The strain normal to the plane of GaP (zinc blende) is to be brought to -2.52 % (tolerance 0.20 %) by varying the biaxial strain in the (001) plane. Each run uses MACE-MPA-0 in MACE. Available settings for the runs: -2.4, -1.2, +1.2 and +2.4 %. No other values can be run.

Run 1, at -1.2 %, gives 1.15 %.

Value too high at this point. Because a crystal that is stretched in a plane usually gets thinner across it, the correction points toward +2.4 %. Run at +2.4 %: -2.50 %.

The target was -2.52 %, and this result is within tolerance. Done.